## Finding a crystal with a given mean nearest-neighbour distance among crystals of space group Imm2 that contain carbon

Which of 9 crystals of space group Imm2 that contain carbon has a mean nearest-neighbour distance of 1.897 Å, within 0.010 Å? To find out, we calculate the mean nearest-neighbour distance with PBE in GPAW, one candidate at a time. Here are the candidates with their mean atomic mass, which is known in advance.

| candidate | mean atomic mass (u) |
|---|---|
| Ge5C | 63 |
| ZrHf4C2N3 | 87 |
| HfSi4C5 | 35 |
| NbW3C4 | 87 |
| TiSi4C5 | 22 |
| Si3GeC2 | 30 |
| ZrSi4C5 | 26 |
| Li3GeC2 | 20 |
| HfTaNb2MoC5 | 70 |

To choose among the candidates, we relied on a trend seen in earlier results for crystals of space group Imm2 that contain carbon: a higher mean atomic mass mostly goes with a larger mean nearest-neighbour distance. We start with Ge5C. Its mean nearest-neighbour distance is 2.187 Å. That lies above the target, so we move to Li3GeC2, which has a lower mean atomic mass of 20 u. The calculation gives 1.895 Å. So this is the crystal that was sought, and the search ends at this point.